I want to know at which share of Ca replaced by Sr the longitudinal speed of sound of Ca3AsBr3 (Pm-3m) comes to 4.56 km/s, within 0.03 km/s. To find out, I run r2SCAN calculations in VASP 6.6.1. I can only run the calculation at the following settings: 0, 33.3, 66.7 and 100 %.

A run at 33.3 % comes first, and it yields 4.31 km/s. The value so far is too low, but I do not yet know which way to go. A second run at 100 % gives 3.92 km/s. The value moved away from the target. Going the other way, to 0 %, I get 4.56 km/s. That is close enough to the target of 4.56 km/s, and I stop after three runs.

I collect every run described above in the following table, in the order in which they were made.

| share replaced (%) | longitudinal speed of sound (km/s) |
|---|---|
| 33.3 | 4.31 |
| 100 | 3.92 |
| 0 | 4.56 |